Search over strain along [0001] under uniaxial stress for a target band gap of WSe2 (P6_3/mmc)

Which strain along [0001] under uniaxial stress gives WSe2 (P6_3/mmc) a band gap of 1.067 eV, to within 0.020 eV? This is determined by calculations with GFN1-xTB in tblite 0.8.0. Only the settings -3.6, -2.4, -1.2 and 0 % are available for runs.

A first calculation at 0 % yields 1.354 eV. The value from the first run, taken at a range limit, exceeds the target. The search continues on the one open side with −2.4 %, which gives 1.062 eV. This matches the target within tolerance. Two runs in total. For exactly 1.067 eV, interpolation between the runs gives about −2.36 %.